At which biaxial strain in the (0001) plane does the mean nearest-neighbour distance of GeSb2Te4 (R-3m) reach 3.0202 Å, within 0.0009 Å? We answer this with calculations using WC in SIESTA. Runs are available at -1, -0.5, 0, +0.5 and +1 % and at no other settings.

A first calculation at 0 % yields 3.0105 Å. A value that is too low can be corrected with some basic physics: stretching a crystal usually moves its atoms apart. So we move to +1 %. This gives 3.0205 Å. That is within the tolerance, and no further runs are needed. For the exact value of 3.0202 Å, interpolation between the runs suggests about +0.970 %.